Crystals with the wurtzite structure screened for elastic constant C33

We look for an elastic constant C33 of 105 GPa, within 10 GPa, among 9 crystals with the wurtzite structure. Each candidate gets its own MACE-MPA-0 calculation in MACE 0.3.16.

The table lists the mean nearest-neighbour distance of each candidate from earlier calculations.

| candidate | mean nearest-neighbour distance (Å) |
|---|---|
| BN | 1.560 |
| GeC | 2.003 |
| MgTe | 2.817 |
| InN | 2.188 |
| AlN | 1.905 |
| GaN | 1.962 |
| AlSb | 2.688 |
| BeO | 1.658 |
| BeSe | 2.265 |

Earlier work on crystals with the wurtzite structure links mean nearest-neighbour distance to elastic constant C33. A larger mean nearest-neighbour distance mostly comes with a lower elastic constant C33. The choice of candidates follows this.

For the first candidate, InN, the elastic constant C33 is 183 GPa.

Since the result is too high, the next choice is BeSe, with a larger mean nearest-neighbour distance of 2.265 Å. The calculation gives 176 GPa.

Above target. We move to a larger mean nearest-neighbour distance and calculate AlSb, at 2.688 Å. This gives 91 GPa.

The search ends without a match. The results so far and the search rule place the wanted mean nearest-neighbour distance between 2.265 Å and 2.688 Å. None of the untried candidates falls in that range. The closest result was 91 GPa, for AlSb.